### Selecting a crystal from crystals of space group Cm that contain sulfur by its formation energy

This section asks which of 9 crystals of space group Cm that contain sulfur reaches a formation energy of -0.455 eV/atom, to within 0.008 eV/atom. Candidates are calculated one by one with MACE-MPA-0+D3(BJ) in MACE 0.3.16. Earlier calculations provide the volume per atom of the candidates. The following table summarises them.

```
candidate    volume per atom (Å³)
Sn3Se4S2                    24.53
MnCdS2                      23.18
Zn5CdTeSeS4                 22.13
Al6Se5S                     24.25
In6Se5S                     29.68
ZnBe3Te2SeS                 20.07
Sn3Se2S4                    23.30
WSeS                        19.02
Ga6Se5S                     24.18
```

Earlier results for crystals of space group Cm that contain sulfur show that those with a larger volume per atom mostly have a higher formation energy. This guides the choice of candidates. Beginning with Sn3Se2S4, the calculated formation energy is -0.501 eV/atom. A result that is too low calls for a larger volume per atom. The candidate Sn3Se4S2 has 24.53 Å³. It yields -0.453 eV/atom. The result meets the target of -0.455 eV/atom within the tolerance. This crystal is the one sought, and the search ends after two runs.